Worked solution: matching the lattice thermal conductivity at 300 K of MgZnO2 (R3m) by choice of biaxial strain in the (0001) plane

Problem: at which biaxial strain in the (0001) plane does the lattice thermal conductivity at 300 K of MgZnO2 (R3m) reach 42.0 W/(m K), within 0.6 W/(m K)? I answer this with PET-MAD-S 1.6 calculations in UPET 0.3.1. For the calculations, I am limited to -2, -1, 0, +1 and +2 %.

My first calculation is at 0 %, and the result is 43.6 W/(m K). This is too high, and one run does not tell me which way to go, so I try +2 %. It gives 37.4 W/(m K). The target lies between the results at 0 % and +2 %, so I try +1 %, which lies between them. It gives 40.7 W/(m K). Since 0 % and +1 % are adjacent settings whose results straddle the target of 42.0 W/(m K), and both fall outside the tolerance, no setting succeeds. I report +1 % as the closest, with 40.7 W/(m K), and an interpolated estimate of about +0.6 %.

The table below lists every run I made, in the order I made them.

| strain (%) | lattice thermal conductivity at 300 K (W/(m K)) |
|---|---|
| 0 | 43.6 |
| 2 | 37.4 |
| 1 | 40.7 |